Question: at which biaxial strain in its plane does the band gap of In6Se5S (single layer) reach 1.24 eV, within 0.04 eV? Answered with PBEsol calculations in VASP. Only the settings -2.4, -1.2, 0, +1.2 and +2.4 % are open for runs.

Initial setting 0 % gives 1.68 eV. Above target. To find the direction, a second run at −2.4 %: 2.04 eV. Drawing a straight line through the last two results gives about +2.9 %. +2.4 % is the nearest setting and yields 1.26 eV. That is near enough to 1.24 eV, so the search ends after three runs.